**Which of the crystals of space group P-4m2 has the wanted minimum optical phonon frequency**

Goal: a minimum optical phonon frequency of 55.93 cm⁻¹, to within 4.00 cm⁻¹. The candidates are 14 crystals of space group P-4m2. PET-OMat-S calculations in UPET 0.3.1 are run for one at a time. We start from earlier calculations. They give the following bulk modulus for the candidates.

| candidate | bulk modulus (GPa) |
|---|---|
| Si11Sn | 80.50 |
| Sc2Fe3Ru3C2 | 166.55 |
| FeNi3Pt4 | 210.70 |
| ZrSnS4 | 37.11 |
| FeNi3CuPt3 | 187.80 |
| Sc2Co3Ru3C2 | 209.86 |
| Hf2CoPd3Si4 | 165.85 |
| Ce4MnFe3Si4 | 80.32 |
| HfVRu2O8 | 167.60 |
| AlInAs2 | 57.02 |
| HgCdTe2 | 33.05 |
| MgZn3Se4 | 52.65 |
| NbFeN2 | 89.08 |
| VFeNi3Pt3 | 204.46 |

The choice is guided by earlier results. In crystals of space group P-4m2, a higher bulk modulus mostly comes with a higher minimum optical phonon frequency. The first candidate is FeNi3Pt4. Its minimum optical phonon frequency comes out at 78.70 cm⁻¹. Too high. We move to a lower bulk modulus and pick Hf2CoPd3Si4 (165.85 GPa). The result is 70.06 cm⁻¹. The linear estimate is a bulk modulus of about 92.50 GPa. Nearest among the rest is NbFeN2, with 89.08 GPa. Its result is 142.33 cm⁻¹. NbFeN2 did not follow the trend. Its result lies further from the target. Clearly bulk modulus is only part of the picture. The search goes on. As the result was above the target, the next candidate needed a lower bulk modulus. HgCdTe2, with 33.05 GPa, gave 26.49 cm⁻¹. Next comes a linear estimate: a bulk modulus of about 47.29 GPa. That points to MgZn3Se4, whose bulk modulus is 52.65 GPa. It gives 54.27 cm⁻¹. The result matches 55.93 cm⁻¹ within the tolerance. The search among the crystals stops here.